My aim was a crystal with a volume per atom of 11.36 Å³, within 1.00 Å³, chosen from 10 crystals that contain tin. I calculated each candidate's volume per atom in turn with PET-OMAD-S in UPET. For every candidate, the mean atomic mass is already known:

| candidate | structure | mean atomic mass (u) |
|---|---|---|
| SiSnP2 | I-42d | 52.19 |
| Sn3PbTe4 | Pm-3m | 134.22 |
| CsSnI3 | cubic perovskite | 126.46 |
| CdAg2SnTe3S | Cc | 107.71 |
| NbSnC2 | P-3m1 | 58.91 |
| HfSnO4 | I4_1/a | 60.20 |
| MgSiGeSnN4 | Cm | 37.47 |
| GeSnC4 | P3m1 | 39.90 |
| CaSn2Sb2 | P-3m1 | 104.20 |
| SiGeSnPb5 | P222 | 156.93 |

To pick the next candidate, I leaned on a pattern seen in earlier results for crystals that contain tin: where the mean atomic mass is higher, the volume per atom is mostly larger as well.

First up is CdAg2SnTe3S, with a volume per atom of 30.33 Å³.

Since the value is too high, I chose GeSnC4, with a mean atomic mass of 39.90 u, which is lower. The result is 10.87 Å³.

This is the crystal I was looking for, and the search ends after two runs.